Which of 10 crystals that contain aluminium has an effective electron mass of 0.675 mₑ, within 0.020 mₑ? The effective electron mass is calculated with PBE+D3(BJ) in VASP, one candidate at a time.

Previous calculations provide the minimum direct gap for each candidate, shown in the table.

| candidate | structure | minimum direct gap (eV) |
|---|---|---|
| AlS | P6_3mc | 2.423 |
| AlGa2BAs4 | Pm | 0.688 |
| Al2AsPO8 | P222 | 3.598 |
| AlB4N5 | Fmm2 | 2.968 |
| AlAsSe2S2 | P-4 | 1.195 |
| AlB5N6 | R32 | 3.764 |
| AlB5PN5 | Amm2 | 1.144 |
| AlGaTe2 | P3m1 | 0.973 |
| Al8Se7S | P3m1 | 2.099 |
| AlGa2B3N6 | P-6 | 2.627 |

Among crystals that contain aluminium, a larger minimum direct gap has mostly gone with a larger effective electron mass in earlier results, and the search uses this.

First run: AlB5PN5, giving 0.473 mₑ. Below the target. Next is Al8Se7S, whose minimum direct gap is larger at 2.099 eV, with a result of 0.669 mₑ. That is the crystal sought. Search complete after two runs.